### The minimum direct gap of crystals of three elements: a search for a given value

To find a crystal among 11 crystals of three elements with a minimum direct gap of 2.8 eV, within 0.1 eV, the candidates were calculated one by one with r2SCAN, using VASP 6.6.1. Values of the mean nearest-neighbour distance for all candidates came from earlier calculations and are shown below.

\begin{tabular}{lr}
\hline
candidate & mean nearest-neighbour distance (Å) \\
\hline
GaCuS2 (P6\_3/mmc) & 2.208 \\
ZrSi3O8 (C2/m) & 1.805 \\
BaAg2S2 (P-3m1) & 2.763 \\
Mg4SiGe (P4/mmm) & 2.744 \\
BaMg2N2 (P-3m1) & 2.334 \\
ScPS4 (I-4) & 2.121 \\
SiCO4 (P2\_1) & 1.413 \\
MgCd5S6 (P31m) & 2.504 \\
ScAlN2 (C2/m) & 2.108 \\
Rb2PdCl4 (P4/mmm) & 2.619 \\
YIn4N5 (I4/m) & 2.289 \\
\hline
\end{tabular}

For crystals of three elements, a larger mean nearest-neighbour distance had mostly coincided with a smaller minimum direct gap in earlier results, so candidates were selected with this in mind.

Starting with SiCO4, the minimum direct gap was found to be 7.4 eV. The value exceeded the target, and BaMg2N2, whose mean nearest-neighbour distance of 2.334 Å was larger, was calculated next. It gave 1.6 eV. A linear estimate from the last two results put the target near a mean nearest-neighbour distance of 2.143 Å. The closest remaining candidate was ScPS4 (2.121 Å), which gave 2.0 eV. Based on a linear estimate from the last two results, the target corresponded to a mean nearest-neighbour distance of about 1.695 Å. Next came ZrSi3O8, the nearest remaining candidate (1.805 Å), which gave 3.6 eV. The last two results, joined by a straight line, pointed to a mean nearest-neighbour distance of about 1.963 Å. The nearest remaining candidate, ScAlN2 with 2.108 Å, gave 2.1 eV. The search ended without a match. Based on the results and the rule that guided the search, the wanted crystal should have had a mean nearest-neighbour distance between 1.805 Å and 2.108 Å, but none of the untried candidates fell in that range. The closest result was that of ScAlN2, at 2.1 eV.